The question in this part is which of 12 crystals of space group R3 has a band gap of 2.04 eV, within 0.10 eV, where the band gap is calculated for one candidate at a time with PBEsol in GPAW. Each candidate is listed below together with its mean atomic mass, which was known in advance.

\begin{tabular}{lr}
\hline
candidate & mean atomic mass (u) \\
\hline
InAgAu4 & 168.43 \\
MgZn3Cd2O6 & 45.10 \\
Ce2SnPbO6 & 70.21 \\
Al5BN6 & 19.15 \\
MnFeCo6Si8 & 43.07 \\
LaAlFe2O6 & 37.36 \\
Ru4Ge3Pb & 103.67 \\
GaAu4Sb & 163.23 \\
MgIn2GeO6 & 42.26 \\
Ti2ZnCdO6 & 36.95 \\
NaLiBi2O6 & 54.39 \\
Mg5CdO6 & 27.49 \\
\hline
\end{tabular}

For crystals of space group R3, earlier results indicate that a higher mean atomic mass usually goes together with a smaller band gap. This helped in deciding which candidate to try. The search begins with GaAu4Sb, for which the calculation gives 0.00 eV. The result is too low, which points to a lower mean atomic mass. The next candidate is therefore Ce2SnPbO6, with a mean atomic mass of 70.21 u, and it gives 1.23 eV. As this is too low, a crystal with a lower mean atomic mass was needed, so MgIn2GeO6 (mean atomic mass of 42.26 u) came next and gave 2.03 eV. This meets the target: MgIn2GeO6 gives 2.03 eV, after three runs in total.